## Which of the crystals of three elements has the wanted volume per atom

The search covers 13 crystals of three elements. Goal: a volume per atom of 25.2 Å³, within 0.8 Å³. Each candidate is run separately with PBEsol+D3(BJ) in GPAW. Already at hand is the mean atomic mass of every candidate:

| candidate | structure | mean atomic mass (u) |
|---|---|---|
| Cd2SeS | P-4m2 | 84 |
| Hg2PI | P3m1 | 140 |
| Ga2InP3 | P3m1 | 58 |
| AlB3N4 | P-43m | 14 |
| ZnSnN2 | R3m | 53 |
| ZnCuS2 | P-4m2 | 48 |
| MgSiN2 | R3m | 20 |
| Ag2AuBi | P-6m2 | 155 |
| In2AsP | Pmn2_1 | 84 |
| In2SbAs | R3m | 107 |
| ZnSnAs2 | I-42d | 83 |
| Mg2SeS | R-3m | 40 |
| ZnCd3Te4 | P-43m | 114 |

Among crystals of three elements, those with a higher mean atomic mass mostly have a larger volume per atom, according to earlier results. The choice follows that.

ZnCd3Te4 comes first, with a volume per atom of 31.1 Å³.

Too high. A crystal with a lower mean atomic mass comes next: ZnSnAs2, at 83 u. It gives 24.2 Å³.

Below target, so Cd2SeS is chosen for its higher mean atomic mass of 84 u. It yields 25.5 Å³.

The search ends here, after three runs. This crystal is the one sought.